## Searching crystals that contain indium for a wanted band gap

Using VASP with r2SCAN, candidates from 14 crystals that contain indium are calculated one by one until the band gap matches 1.43 eV within 0.09 eV.

The table below lists the mean nearest-neighbour distance of every candidate, taken from earlier calculations.

| candidate | structure | mean nearest-neighbour distance (Å) |
|---|---|---|
| Ga4InSb5 | Cm | 2.671 |
| Ga2InN3 | C222 | 1.994 |
| AlGa3InAs3P2 | Cm | 2.413 |
| ScAl6Ga4InN12 | P1 | 1.911 |
| In2BiP | P-4m2 | 2.686 |
| InFe5 | Cmmm | 2.503 |
| GaIn4Sb4As | Cm | 2.696 |
| YAlGaInN4 | Cm | 1.976 |
| YInAu2 | Heusler | 3.011 |
| In2Ni2Bi | P3m1 | 2.657 |
| Ga2In3Sb4As | R3m | 2.668 |
| LiInSe2 | I4_1/amd | 2.697 |
| GaInO3 | P6_3/mmc | 1.992 |
| InGe4Bi3Te10 | Pm | 2.834 |

To pick the next candidate, we use a trend seen in earlier results for crystals that contain indium: a larger mean nearest-neighbour distance mostly comes with a smaller band gap.

The search begins with YInAu2, whose band gap is 0.00 eV. The result is too low, so the search moves to a smaller mean nearest-neighbour distance. For InFe5, with 2.503 Å, the value is 0.00 eV. That is too low, so the next candidate should have a smaller mean nearest-neighbour distance: GaInO3, with 1.992 Å. It gives 2.17 eV. The result is too high, so the search moves to a larger mean nearest-neighbour distance. For AlGa3InAs3P2, with 2.413 Å, the value is 1.39 eV. Since the result lies within the tolerance, the search is over and this crystal is the one sought.